Which of 15 films with (100) faces that contain oxygen has a surface energy of 0.49 J/m², to within 0.06 J/m²? Each candidate is calculated in turn with PBEsol in Quantum ESPRESSO. The mean nearest-neighbour distance of each candidate, known from earlier calculations, is listed below.

| candidate | crystal structure | film | mean nearest-neighbour distance (Å) |
|---|---|---|---|
| Li2SnO3(100) | Cmc2_1 | 5.0 Å | 1.896 |
| MoO2(100) | P4_2/mnm | 6.9 Å | 1.918 |
| Mg2Ge3O8(100) | C2/m | 4.9 Å | 1.882 |
| HfMoO5(100) | Pmn2_1 | 7.7 Å | 1.857 |
| Mg5ZnO6(100) | C2/m | 6.3 Å | 2.096 |
| TiO(100) | C2/m | 16.7 Å | 2.019 |
| ScAlO3(100) | C2/m | 18.5 Å | 1.829 |
| LiMnPO4(100) | I-4 | 9.7 Å | 1.658 |
| WMoO4(100) | Cmmm | 10.5 Å | 1.942 |
| TiVO4(100) | Cmmm | 6.4 Å | 1.818 |
| TiSiO4(100) | C2/m | 8.9 Å | 1.785 |
| LaNbSi2O8(100) | I-4m2 | 10.3 Å | 1.729 |
| AlInO3(100) | C2/m | 12.6 Å | 1.849 |
| TaNO(100) | C2/m | 12.4 Å | 1.929 |
| SrHfO3(100) | I4/mcm | 11.4 Å | 2.114 |

The choice is guided by earlier results for films with (100) faces that contain oxygen: in these, the surface energy is mostly higher where the mean nearest-neighbour distance is larger.

The first candidate is TaNO(100), with a surface energy of 1.05 J/m². This is too high, so a crystal with a smaller mean nearest-neighbour distance is tried next: TiVO4(100), whose mean nearest-neighbour distance is 1.818 Å. It gives 0.34 J/m². A linear estimate from the last two results points to a mean nearest-neighbour distance of roughly 1.841 Å. The closest remaining candidate is AlInO3(100), at 1.849 Å, which gives 0.49 J/m². That matches the target of 0.49 J/m², and the search stops after three runs.